The task is to find which of 13 films with (100) faces reaches an ionisation energy of 5.2 eV ±0.1 eV. Candidates are run one by one with PBEsol in VASP. Each candidate's band gap, from earlier calculations:

<table>
<tr><th>candidate</th><th>crystal structure</th><th>film</th><th>band gap (eV)</th></tr>
<tr><td>In3As2P(100)</td><td>I-4m2</td><td>6.4 Å</td><td>0.376</td></tr>
<tr><td>KMnCuS2(100)</td><td>I-4m2</td><td>7.8 Å</td><td>0.267</td></tr>
<tr><td>Al2AsP(100)</td><td>Pmn2_1</td><td>3.9 Å</td><td>2.044</td></tr>
<tr><td>Mg3TeSeS(100)</td><td>Imm2</td><td>10.7 Å</td><td>2.051</td></tr>
<tr><td>SrCaO4(100)</td><td>I422</td><td>9.7 Å</td><td>2.420</td></tr>
<tr><td>Mg2ZnSe2S(100)</td><td>Cmc2_1</td><td>6.2 Å</td><td>2.588</td></tr>
<tr><td>Zn2HgSe3(100)</td><td>Imm2</td><td>8.2 Å</td><td>1.291</td></tr>
<tr><td>TiO2(100)</td><td>P2_1/c</td><td>9.4 Å</td><td>2.319</td></tr>
<tr><td>CaTiO3(100)</td><td>Pnma</td><td>5.4 Å</td><td>3.043</td></tr>
<tr><td>LuCrO3(100)</td><td>Pnma</td><td>5.5 Å</td><td>0.432</td></tr>
<tr><td>AlGa4As3P2(100)</td><td>I-4m2</td><td>7.9 Å</td><td>0.986</td></tr>
<tr><td>MgZn3Hg2O6(100)</td><td>C2</td><td>5.1 Å</td><td>1.829</td></tr>
<tr><td>Mg2SnO4(100)</td><td>Pbam</td><td>7.8 Å</td><td>1.740</td></tr>
</table>

The choice uses a trend from earlier results for films with (100) faces: where the band gap is larger, the ionisation energy is mostly higher too.

The first candidate is KMnCuS2(100), with an ionisation energy of 3.6 eV.

As the value fell short of the target, Mg2SnO4(100), whose band gap is larger at 1.740 eV, was calculated next and gave 6.5 eV.

A linear estimate from the last two points gives a band gap of about 1.080 eV. AlGa4As3P2(100) (0.986 eV) is nearest and gives 5.2 eV.

This crystal fits, so the search stops.